At which biaxial strain in the (100) plane does the density of ZrAg (P4/nmm) come to 8.63 g/cm³, within 0.01 g/cm³? Calculations with PBEsol, run in the unnamed plane-wave code, are used to answer this. Runs are restricted to the settings -1.5, -1, -0.5 and 0 %.

The first run is made at 0 %. Result: 8.53 g/cm³. The value so far is too low. Since stretching a crystal usually lowers its density, -0.5 % was run next. It gave 8.56 g/cm³. A linear estimate from the last two runs puts the target near -1.67 %. The closest setting available is -1.5 %, which gives 8.63 g/cm³. This is close enough to the target. The search was completed in three runs.

All runs described above are listed below in the order in which they were made.

| strain (%) | density (g/cm³) |
|---|---|
| 0 | 8.53 |
| -0.5 | 8.56 |
| -1.5 | 8.63 |